Finding the pressure that gives YAlO3 (P3m1) a chosen band gap

The question here is which pressure sets the band gap of YAlO3 (P3m1) to 3.124 eV, within 0.020 eV, and we answer it with vdW-DF-cx calculations in SIESTA 5.4.2. Only the settings 0, 2, 4 and 6 GPa are open to calculation.

The first run, at 0 GPa, gives 2.890 eV. A first result below the target at the outermost setting leaves only one direction open. The search therefore turns to 2 GPa and finds 3.010 eV. A straight line through the two latest results crosses the target near 3.9 GPa. We therefore calculate at 4 GPa, the nearest setting, and get 3.121 eV. The result meets the target within the tolerance, and the search stops after three runs.

For reference, the table below collects every run from the preceding paragraphs in chronological order.

| pressure (GPa) | band gap (eV) |
|---|---|
| 0 | 2.890 |
| 2 | 3.010 |
| 4 | 3.121 |